Using pressure to adjust the Poisson's ratio of TiC (rock salt)

The goal is a Poisson's ratio of 0.218 for TiC (rock salt), with a tolerance of 0.001. We vary the pressure and calculate each case with PBEsol in VASP. Not every setting can be computed. The runs are limited to 0, 3, 6 and 12 GPa.

At 0 GPa, the starting point, the value comes out as 0.214.

The opening run, at one extreme of the settings, fell short of the target. Because of this, only settings on one side are left. We try 3 GPa next and obtain 0.218.

This is within the tolerance of the target, so the search ends after two runs.